Search among crystals of three elements for a given minimum direct gap

Search among 13 crystals of three elements for a minimum direct gap of 3.398 eV, within 0.100 eV. Each candidate is calculated separately with SOGGA, using VASP. The following table lists the mean nearest-neighbour distance of each candidate, known from earlier calculations.

<table>
<tr><th>candidate</th><th>structure</th><th>mean nearest-neighbour distance (Å)</th></tr>
<tr><td>LiTaO3</td><td>cubic perovskite</td><td>2.126</td></tr>
<tr><td>TaZn2N3</td><td>Cmc2_1</td><td>1.955</td></tr>
<tr><td>Zn2PN3</td><td>Cmc2_1</td><td>1.755</td></tr>
<tr><td>Pb3Te2Se</td><td>P-3m1</td><td>3.124</td></tr>
<tr><td>MgTiO3</td><td>R-3</td><td>1.899</td></tr>
<tr><td>MgBi2O6</td><td>P4_2/mnm</td><td>2.084</td></tr>
<tr><td>LaYO3</td><td>P-6m2</td><td>2.317</td></tr>
<tr><td>MgCN2</td><td>R-3m</td><td>1.471</td></tr>
<tr><td>BaTiO3</td><td>R-3</td><td>2.045</td></tr>
<tr><td>LaScO3</td><td>P-6m2</td><td>2.206</td></tr>
<tr><td>RbTaO3</td><td>cubic perovskite</td><td>2.177</td></tr>
<tr><td>MgCdO2</td><td>P4/nmm</td><td>2.118</td></tr>
<tr><td>TaAgO3</td><td>cubic perovskite</td><td>2.138</td></tr>
</table>

In earlier results for crystals of three elements, the mean nearest-neighbour distance and the minimum direct gap mostly move in opposite directions: a larger mean nearest-neighbour distance, a smaller minimum direct gap. This trend guides the search among the candidates. LaScO3 is calculated first and gives 1.902 eV. Too low, so a smaller mean nearest-neighbour distance is chosen: Zn2PN3, at 1.755 Å. Result: 3.336 eV. This is the crystal that was looked for. The search took two runs.